## Screening crystals that contain cadmium for a target minimum optical phonon frequency

Out of 12 crystals that contain cadmium, one is sought whose minimum optical phonon frequency equals 80.4 cm⁻¹ within 3.0 cm⁻¹. The minimum optical phonon frequency is computed candidate by candidate with PET-OMat-S in UPET 0.3.1. The starting point is the bulk modulus of each candidate, taken from earlier calculations. The table lists them.

```
candidate          bulk modulus (GPa)
Cd2SiSnP4 (I-4)                  62.9
ZnBeCd2Se4 (Pmm2)                52.3
ScAlCdAu (F-43m)                 85.5
K4CdAsP (R3m)                    15.3
Cd3PbSe2S2 (Pm)                  42.4
Cd4HgS5 (R3m)                    52.6
MgCd2AsP (P3m1)                  54.3
Cd4Bi6ICl (C2)                   14.9
Cd2SiGeO6 (R-3)                 196.7
Zn3Cd5SeS7 (P3m1)                55.2
Mg2Cd2TeS3 (P3m1)                46.3
K4CdP2 (R-3m)                    16.0
```

The choice among candidates rests on a trend seen earlier for crystals that contain cadmium. There, a higher minimum optical phonon frequency mostly accompanies a higher bulk modulus.

For the first candidate, Cd3PbSe2S2, the minimum optical phonon frequency is 26.7 cm⁻¹. The result is below the target. Moving to a higher bulk modulus leads to ScAlCdAu, whose bulk modulus is 85.5 GPa. The calculation gives 97.7 cm⁻¹. A linear estimate from the last two results places the target near a bulk modulus of 75.0 GPa. The closest remaining candidate is Cd2SiSnP4, at 62.9 GPa. Its result is 61.3 cm⁻¹. The search ends without a match. The results so far and the rule that guided the search put the bulk modulus of the wanted crystal between 62.9 GPa and 85.5 GPa. None of the untried candidates falls in that range. The closest result was that of ScAlCdAu, at 97.7 cm⁻¹.